**Tuning the formation energy of Ta2Se3S (P3m1) by share of Se replaced by Te**

The aim here is to find the share of Se replaced by Te at which the formation energy of Ta2Se3S (P3m1) reaches −0.644 eV/atom, within 0.020 eV/atom. The calculations use PBE+D3(BJ) in GPAW. Only the settings 0, 33.3, 66.7 and 100 % were available for the calculations.

The search begins at 100 %, with a result of −0.511 eV/atom.

Because the starting setting was already at the edge of the range, a result that is too high leaves the search with only one direction to move in. Trying 66.7 % next gives −0.636 eV/atom. Since the result now agrees with the target within the tolerance, no further runs are needed.